Here's a search for the biaxial strain in the (0001) plane at which AlGa5N6 (P3m1) has a minimum direct gap of 2.483 eV (tolerance 0.010 eV). All runs are r2SCAN, done in VASP. The crystal structures were relaxed beforehand with a different method, PBEsol. We can only run at 0, +0.8, +1.6 and +2.4 %, which means the closest match among those is the best we can report.

First run: 0 %, giving 2.607 eV. That first value was too high, and because it came from the setting at the edge of the range, there's just one direction left to try. +0.8 % came next and gave 2.565 eV. Going by a straight line through the previous two points, the target should be near +2.36 %. At +2.4 %, the nearest setting on offer, the result is 2.353 eV. A straight-line fit to the last two runs points to about +1.42 %. The nearest setting is +1.6 %, with a result of 2.476 eV. That sits within the tolerance of the target, so no further runs are needed. Total: four runs.